Adjusting biaxial strain in the (0001) plane to reach a target maximum zone-centre phonon frequency without LO shift for ScZnAlO4 (R3m)

At which biaxial strain in the (0001) plane does the maximum zone-centre phonon frequency without LO shift of ScZnAlO4 (R3m) reach 703.23 cm⁻¹, within 0.70 cm⁻¹? I answer this with PBEsol calculations in the unnamed code. Only the following settings can be used for a run: -1, 0, +1 and +2 %.

I start at 0 %, which gives 693.10 cm⁻¹.

The value is below the target. With a single run I cannot tell which direction raises it, so I try +2 % next and get 703.54 cm⁻¹.

With that, the target is met and no further runs are needed.